Finding the right biaxial strain in the (110) plane for a target volume per atom in BaPdF4 (I4/mcm)

For BaPdF4 (I4/mcm), I searched for the biaxial strain in the (110) plane that sets its volume per atom to 17.858 Å³, within 0.020 Å³, using PET-OMat-S in UPET. Only the following settings could be computed: -2.25, -1.5, -0.75 and 0 %.

I started at 0 % and got 18.117 Å³. So far the value was too high. It is well established that stretching a crystal usually gives it more volume, so the next setting to try was -0.75 %, and it gave 17.988 Å³.

A straight line through the last two runs reaches the target at about -1.51 %. The nearest setting available is -1.5 %, and it gives 17.851 Å³. That result lies within the tolerance, so three runs were all it took.